## A target surface energy among films that contain zinc

The question here is which of 16 films that contain zinc has a surface energy of 0.63 J/m², within 0.01 J/m². We calculate the surface energy for one candidate at a time, using Stillinger-Weber in LAMMPS 22 Jul 2025.

We start from results that are already available. Earlier calculations give the following values of mean nearest-neighbour distance for the candidates.

\begin{tabular}{lrrr}
\hline
candidate & crystal structure & film & mean nearest-neighbour distance (Å) \\
\hline
ZnHg4S5(11-20) & R3m & 8.3 Å & 2.4748 \\
Zn5HgTe6(010) & Cm & 6.5 Å & 2.6549 \\
ZnCdHg4Se6(010) & Cm & 19.2 Å & 2.5575 \\
ZnCdTe2(11-20) & P3m1 & 6.6 Å & 2.6808 \\
ZnCdSe2(11-20) & P3m1 & 8.4 Å & 2.4933 \\
Zn5SeS4(010) & Cm & 7.7 Å & 2.3570 \\
ZnCdHg2S4(010) & Cm & 10.3 Å & 2.4398 \\
ZnCd2Se2S(100) & I-4m2 & 10.5 Å & 2.4969 \\
ZnCd2Se3(100) & I-4m2 & 8.5 Å & 2.5365 \\
Zn3Te2Se(11-20) & P3m1 & 8.4 Å & 2.5484 \\
ZnHgTeSe(11-20) & P3m1 & 6.5 Å & 2.5505 \\
Zn4HgTeSe4(100) & Imm2 & 8.4 Å & 2.4947 \\
ZnHg2TeS2(100) & Imm2 & 6.4 Å & 2.4739 \\
ZnCdTeSe(11-20) & R3m & 15.3 Å & 2.5468 \\
Zn5TeSe2S2(100) & I-4m2 & 8.1 Å & 2.4238 \\
Zn2CdSeS2(100) & Imm2 & 8.0 Å & 2.3950 \\
\hline
\end{tabular}

In films that contain zinc, as earlier results show, the surface energy mostly decreases as the mean nearest-neighbour distance becomes larger. This served as our guide in the search.

1. Our first candidate, ZnCdSe2(11-20), gives a surface energy of 0.83 J/m².
2. Too high, so we move to a larger mean nearest-neighbour distance. The candidate Zn5HgTe6(010) has 2.6549 Å and gives 0.70 J/m².
3. The result is above the target. We therefore pick ZnCdTe2(11-20), whose mean nearest-neighbour distance is larger at 2.6808 Å, and obtain 0.63 J/m².

That matches the target of 0.63 J/m², and the search stops after three runs.